The mean nearest-neighbour distance of Cs2AgBiBr6 (Fm-3m) should reach 2.9986 Å, within 0.0090 Å. The pressure needed for this is found by r2SCAN calculations in VASP 6.6.1. The available settings are limited to 0, 1.5, 3 and 6 GPa.

At 0 GPa, the first run yields 3.0570 Å. As the value is too high and pressure usually brings the atoms closer together, the next run uses 3 GPa. The result is 2.9488 Å. Fitting a straight line to the last two runs puts the target near 1.6 GPa. At 1.5 GPa, the nearest available setting, the result is 2.9951 Å. The result meets the target of 2.9986 Å within tolerance, so the search stops here, after three runs.

Summary of all runs in order of execution:

\begin{tabular}{lr}
\hline
pressure (GPa) & mean nearest-neighbour distance (Å) \\
\hline
0 & 3.0570 \\
3 & 2.9488 \\
1.5 & 2.9951 \\
\hline
\end{tabular}